Using the unnamed code with r2SCAN, we calculate the effective hole mass of 8 crystals that contain silicon, one at a time, until one reaches 0.28 mₑ within 0.04 mₑ. Earlier calculations give the band gap of each candidate, listed below.

| candidate | band gap (eV) |
|---|---|
| SiGe11 (Cm) | 0.49 |
| Si4GeSnC2 (Pm) | 0.37 |
| YNbSiGeS8 (I-4m2) | 0.85 |
| Si5GeSn2 (Cmm2) | 0.40 |
| CdCu2SiSe2S2 (Fmm2) | 1.10 |
| HfSiO4 (P-3m1) | 4.36 |
| Si13C (R3) | 0.89 |
| Si3Ge11 (R3m) | 0.66 |

We are guided by a trend from earlier results for crystals that contain silicon: a larger band gap mostly comes with a larger effective hole mass. Starting with Si3Ge11, we obtain an effective hole mass of 0.10 mₑ. The result is below the target. Next is Si13C, with a larger band gap of 0.89 eV, giving 0.29 mₑ. That matches the target of 0.28 mₑ, so this is the crystal sought.